Calculations with PBE in VASP 6.6.1 were used to find the biaxial strain in the (001) plane giving Al2GaAsP2 (Cm) a band gap of 1.20 eV, within 0.04 eV. No runs were possible between or beyond the listed settings, which were 0, +1, +2 and +3 %.

A first run at 0 % gave 1.58 eV. After the first run at an extreme setting gave a value that was too high, the search was limited to settings on one side. The result for +1 % was 1.46 eV.

A linear estimate from the last two runs put the target at about +3.2 %. The run was made at +3 %, the nearest available, and gave 1.10 eV. A straight line through the last two runs reached the target at about +2.4 %. The nearest setting available, +2 %, gave 1.32 eV. Between the neighbouring settings +2 % and +3 % the result passed through 1.20 eV, but no available setting came within the tolerance. The closest result, 1.10 eV, came from +3 %. A linear estimate put the crossing at about +2.5 %.